The question: at which pressure does the mean nearest-neighbour distance of CaPd2 (cubic Laves) reach 2.787 Å, within 0.004 Å? Calculations with r2SCAN in VASP answer it. Only the settings 0, 4, 8 and 12 GPa are open to us.

We begin at 0 GPa. The result is 2.872 Å.

So far the value is too high. We know that pressure usually brings the atoms closer together. The search therefore moves to 4 GPa. The result is 2.838 Å.

The last step helped but fell short. Going on to 12 GPa gives 2.785 Å.

The target was 2.787 Å. This result lies within the tolerance, so we stop after three runs.